Calculations with PBEsol, run in VASP 6.6.1, are used to find the biaxial strain in the (0001) plane that gives ZnCdSeS (P3m1) a band gap of 0.20 eV within 0.01 eV. The available settings are limited to -3, -2, -1 and 0 %, and no runs can be made at other values.

At 0 %, the first calculation yields 0.47 eV.
The first value, obtained at the extreme setting, exceeds the target. Only one side is left open, and the next run, with -2 %, gives 0.31 eV.
Drawing a straight line through the last two results places the target at about -3.4 %. The run is made at -3 %, the nearest setting, and gives 0.20 eV.
The target is 0.20 eV, and this result falls within the tolerance. The search ends after three runs.